At which biaxial strain in the (100) plane does TiNbVN3 (Imm2) have a volume per atom of 10.029 Å³? We accept a deviation of 0.030 Å³. The calculations use MACE-MPA-0 in MACE 0.3.16. Pick the setting from this list: 0, +1.5, +3 and +4.5 %. Other values cannot be run.

The search starts at 0 %, with a result of 9.694 Å³. The value so far is too low. Since stretching a crystal usually gives it more volume, we move to +3 %. It gives 10.034 Å³. This lies within the tolerance. The search took two runs. By interpolation between the runs, the value 10.029 Å³ lies at about +2.96 %.